Runs with PBE in VASP are used to find the biaxial strain in the (100) plane at which Co5Ir (Amm2) reaches a strain normal to the plane of −1.280 %. A deviation of up to 0.100 % is accepted. The settings available for runs are -2, -1, +1 and +2 %, and no others.

We start at −2 %. The result is 1.262 %. So far the result is too high. Since a crystal that is stretched in a plane usually gets thinner across it, the next run uses −1 %. The result is 0.638 %. By a linear estimate, the target lies at about +2.1 %. The next run is at +2 %, the nearest available setting. It yields −1.345 %. The result lies within the tolerance. No further runs are needed.

The following table collects every run, in order of execution.

\begin{tabular}{lr}
\hline
strain (\%) & normal strain (\%) \\
\hline
-2 & 1.262 \\
-1 & 0.638 \\
2 & -1.345 \\
\hline
\end{tabular}